We look for the biaxial strain in the (0001) plane that brings the density of TaVSe4 (P-6m2) to 7.55 g/cm³, allowing a tolerance of 0.02 g/cm³. The calculations use PBE+D3(BJ) in GPAW 26.7.0. Calculations are available only at -1.6, -0.8, 0, +0.8 and +1.6 %, so the answer has to be one of these settings.

The first run, at 0 %, gives 7.63 g/cm³. At present the result is too high. We know that stretching a crystal usually lowers its density, and this points towards +1.6 %. That setting gives 7.45 g/cm³. A linear estimate based on the last two results gives about +0.71 %. The closest setting available is +0.8 %, and there the result is 7.54 g/cm³. The result is therefore acceptable and no further runs are needed.